**The biaxial strain in the (0001) plane at which Al2O3 (R-3c) has the wanted band gap**

The question is which biaxial strain in the (0001) plane gives Al2O3 (R-3c) a band gap of 5.8 eV, to within 0.1 eV. I answered it with LDA calculations in GPAW. All structures had been relaxed with PBEsol before these runs. Runs are only available at -2, -1, 0, +1 and +2 %.

I started at 0 % and got 6.1 eV. Too high, but one run can't show which way to move. A second run at +2 %: 5.5 eV. The last two runs, joined by a straight line, put the target near +1.0 %. The closest available, +1 %, gives 5.8 eV. This is within the tolerance, and the search is done.

All runs, in the order they were made:

| strain (%) | band gap (eV) |
|---|---|
| 0 | 6.1 |
| 2 | 5.5 |
| 1 | 5.8 |